Candidates are calculated one after another until one has a maximum zone-centre phonon frequency without LO shift of 823.46 cm⁻¹, within 20.00 cm⁻¹. The pool holds 11 crystals that contain lanthanum. The method is LDA in CP2K. Already known for all candidates is the mean atomic mass. It appears in the table.

```
candidate,structure,mean atomic mass (u)
LaZn,CsCl type,102
LaNi2Ge2,I4/mmm,80
LaSb2As3,P-6m2,101
LaSe,rock salt,109
LaTi2CuO6,P4/mmm,39
LaAgO2,R-3m,70
LaSn3,Cu3Au type,124
LaAlGa,P-6m2,79
LaAlAsP,P3m1,68
LaGa2,P6/mmm,93
LaCd4,I4/mmm,118
```

This search draws on earlier results for crystals that contain lanthanum. In those, the maximum zone-centre phonon frequency without LO shift was mostly lower when the mean atomic mass was higher. The next candidate is chosen accordingly. The calculation for LaSe comes first. Its maximum zone-centre phonon frequency without LO shift is 191.49 cm⁻¹. This is below the target. The next candidate should have a lower mean atomic mass. The choice is LaTi2CuO6 (39 u), which gives 818.41 cm⁻¹. The crystal matches the target within the tolerance. No further candidates are needed.